We want to find the pressure at which In2Cu3Bi (Amm2) has a lattice parameter b of 4.20 Å, give or take 0.01 Å. To do so, we run calculations with r2SCAN in VASP 6.6.1. Only the following settings can be computed: 0, 2.5, 5 and 10 GPa.

The first run, at 0 GPa, gives 4.24 Å. It is known that pressure usually shortens the lattice parameters. Because the result obtained so far is too high, the next run uses 2.5 GPa, and it yields 4.20 Å. This result is within the tolerance, which brings the search to an end.